Take MgZnO2 (P3m1). We change its thickness of a film with (11-20) faces until the band gap is 2.069 eV, within 0.010 eV. The calculations are PBEsol, done in the unnamed code. There are runs at 4.9, 6.5, 8.2 and 9.8 Å. Those are the only settings we can use.

At 4.9 Å, the first run gives 2.263 eV. With the extreme setting yielding an excessive value in the first run, the remaining candidates all lie on a single side. The subsequent calculation at 6.5 Å returns 2.229 eV. Still short of the target, though moving the right way. At 8.2 Å we get 2.120 eV. That step went the right way, but not far enough. So we go further, to 9.8 Å. It gives 2.067 eV. This meets the target 2.069 eV within the tolerance. No more runs are needed.